Finding a crystal with a wanted band gap among crystals that contain arsenic

The task is to find which of 13 crystals that contain arsenic comes to a band gap of 0.29 eV, allowing 0.07 eV. The candidates are calculated with SCAN in VASP 6.6.1, one at a time. A separate method, r2SCAN, was used to relax the crystal structures before these calculations were made.

The mean atomic mass of each candidate is already known and is listed in the table below.

| candidate | structure | mean atomic mass (u) |
|---|---|---|
| Al3InSb3As | Cm | 79.50 |
| AlGa4As2P3 | R3m | 54.86 |
| Al3InAsP3 | Pmm2 | 45.45 |
| Al2GaInSbAs3 | P1 | 73.13 |
| AlGaInAs3 | I4mm | 72.72 |
| AlIn4Sb2As3 | R3m | 95.45 |
| K4BeAsP | R3m | 38.76 |
| K3Ag3As2 | R-3m | 73.84 |
| In2AsP | R3m | 83.88 |
| SiAs2O7 | P6_3/m | 28.99 |
| GaIn5As6 | P-4m2 | 91.11 |
| KZn4As3 | P4/mmm | 65.67 |
| AlGaAsN | P3m1 | 46.41 |

Earlier results for crystals that contain arsenic show that those with a higher mean atomic mass mostly have a lower value of the band gap. This was used to guide the choice of candidates.

1. Starting with Al3InAsP3, the band gap comes out as 1.69 eV.
2. The value is too high. The next choice is therefore Al2GaInSbAs3, which has a higher mean atomic mass of 73.13 u, and its result is 0.63 eV.
3. The last two results give a straight line. The target lies at a mean atomic mass of about 82.01 u. Of the candidates left, In2AsP is closest (83.88 u). It gives 0.32 eV.

This matches the target of 0.29 eV within the tolerance, so the search among the crystals ends here.